The aim here is to find at which biaxial strain in the (010) plane the band gap of SnSiO4 (Cmmm) comes to 1.52 eV, within 0.02 eV. I answer this with PBE calculations in GPAW. Calculations can be carried out only at the following settings: 0, +0.5, +1 and +1.5 %.

The first run, at 0 %, gave 1.88 eV. Starting from an extreme setting gave a value that was too high. With every remaining setting on one side, +1 % was tried next, and the result was 1.64 eV.

From a linear estimate through the last two points, the target should lie at roughly +1.50 %. I chose +1.5 % as the nearest available setting, which gave 1.52 eV. This is close enough to 1.52 eV to fall within the tolerance, so no further runs were needed.